Target: maximum zone-centre phonon frequency without LO shift of 281.1 cm⁻¹ (tolerance 20.0 cm⁻¹). Candidates: 12 crystals of space group I-4m2. Method: PET-MAD-S 1.6, UPET, one candidate per run. The volume per atom of each candidate is known from earlier calculations:

| candidate | volume per atom (Å³) |
|---|---|
| GaGeBiS4 | 21.859 |
| YSc2InN4 | 12.564 |
| GaIn2Sb3 | 32.932 |
| In2SnTe2S2 | 27.872 |
| Mg3Hg2Te5 | 34.441 |
| VMoC | 11.868 |
| ScGeSbS4 | 22.087 |
| YInMoSiS8 | 24.351 |
| ZrBN2Cl | 13.835 |
| YSc2AlN4 | 11.620 |
| Al2GaAs3 | 22.893 |
| CdPb4Se5 | 37.138 |

Earlier results for crystals of space group I-4m2 show that those with a larger volume per atom mostly have a lower maximum zone-centre phonon frequency without LO shift. This guides the choice of candidates.

1. First calculated: Al2GaAs3, with a maximum zone-centre phonon frequency without LO shift of 387.6 cm⁻¹.
2. Above target. A candidate with a larger volume per atom is taken: YInMoSiS8, volume per atom = 24.351 Å³, giving 537.9 cm⁻¹.
3. YInMoSiS8 does not follow the rule of thumb: its result lies further from the target. Volume per atom alone does not determine the outcome. Since the value is above the target, GaIn2Sb3 is chosen for its larger volume per atom (32.932 Å³). Result: 202.6 cm⁻¹.
4. Linear estimate from the last two results: volume per atom ≈ 30.923 Å³. Nearest remaining candidate: In2SnTe2S2 (27.872 Å³), result 269.8 cm⁻¹.

The crystal sought has been found, after four runs.